Our aim is to find the thickness of a film with (110) faces at which CsCl (CsCl type) has a minimum direct gap of 4.542 eV, within 0.008 eV. To this end we carry out a series of LDA calculations in GPAW. The calculations, however, can be carried out only at 8.4, 11.2, 14 and 16.8 Å, so any answer has to come from among these settings.

The first run, at 14 Å, gives 4.556 eV. We are above the target and need a second point to see which way to go. At 11.2 Å the calculation gives 4.537 eV. This meets the target of 4.542 eV within the tolerance, which brings the search to an end.